**Tuning the volume per atom of Ga3InP4 (R3m) by biaxial strain in the (0001) plane**

For Ga3InP4 (R3m), I need the biaxial strain in the (0001) plane that brings the volume per atom to 22.80 Å³, within 0.10 Å³. The runs use PBEsol in SIESTA. I have no settings other than -3, -1.5, 0, +1.5 and +3 % to work with.

I begin with −1.5 % and get 21.27 Å³. Current result: too low. Because stretching a crystal usually gives it more volume, the next setting is 0 %. It gives 21.75 Å³. From a straight line through the last two runs: about +3.3 %. Next run at +3 %, the closest I can use. Result: 22.74 Å³. That is within the tolerance, so I stop here.